Screening crystals with the rock-salt structure for a target volume per atom

The aim of this search is to find which of 11 crystals with the rock-salt structure has a volume per atom of 21.5 Å³, within 1.0 Å³. The volume per atom is calculated for one candidate at a time with revPBE in the unnamed code. For all candidates the mean atomic mass is available in advance. The values are as follows.

| candidate | mean atomic mass (u) |
|---|---|
| BiTe | 168 |
| CdO | 64 |
| MnO | 35 |
| ScAs | 60 |
| FeO | 36 |
| ZrN | 53 |
| MgO | 20 |
| TlBr | 142 |
| SnS | 75 |
| InP | 73 |
| CaO | 28 |

For crystals with the rock-salt structure, a higher mean atomic mass has mostly been accompanied by a larger volume per atom in earlier results. This relation is used to direct the search. The search started from FeO, for which the calculated volume per atom is 10.2 Å³. As the value is too low, the search moved to a higher mean atomic mass, taking SnS (75 u). The outcome was 25.6 Å³. The last two results, taken on a straight line, point to a mean atomic mass of approximately 65 u. This is best matched among the remaining crystals by CdO, with 64 u. The result was 13.9 Å³. A linear estimate from the last two results suggests a mean atomic mass of roughly 71 u. The closest remaining candidate is InP, with 73 u, whose calculation yielded 21.6 Å³. The result matches the target of 21.5 Å³, so this is the crystal that was looked for.